### Mean nearest-neighbour distance of Ba2ZnHgO4 (P4/mmm) as a function of biaxial strain in the (001) plane

Calculations with PBE in VASP 6.6.1 locate the biaxial strain in the (001) plane that brings the mean nearest-neighbour distance of Ba2ZnHgO4 (P4/mmm) to 2.2042 Å, within 0.0020 Å. The runs are restricted to -2, -1, 0, +1 and +2 %.

A first calculation at 0 % yields 2.1955 Å. With the current value too low, the search moves to +2 %, because stretching a crystal usually moves its atoms apart. This setting gives 2.2117 Å. By a straight line through the two latest runs, the target lies at about +1.1 %, so +1 % is next, giving 2.2040 Å. This meets the target within the tolerance and concludes the search.